Target: a shear modulus of 57 GPa, give or take 3 GPa. Candidates: 8 crystals of space group C2/m. Method: SevenNet-0 in SevenNet, one crystal per run.

From earlier calculations, the volume per atom of each candidate is already known:

\begin{tabular}{lr}
\hline
candidate & volume per atom (Å³) \\
\hline
Zr6CN5 & 12.45 \\
Sr2ZrNbO6 & 13.97 \\
Mg4Te2SeS & 23.07 \\
LaGa2Ag3O6 & 14.58 \\
Zr5C2N3 & 12.68 \\
Ni2PtRh2Ru & 13.32 \\
Sr4TaRhO8 & 14.67 \\
HfTaRu2O8 & 11.69 \\
\hline
\end{tabular}

The choice is guided by earlier results for crystals of space group C2/m, in which a larger volume per atom mostly meant a lower shear modulus. First candidate: Zr6CN5. Its shear modulus comes out at 109 GPa. Too high. So next a crystal with a larger volume per atom: Sr4TaRhO8, whose volume per atom is 14.67 Å³. It gives 56 GPa. That settles it. This crystal is the one looked for.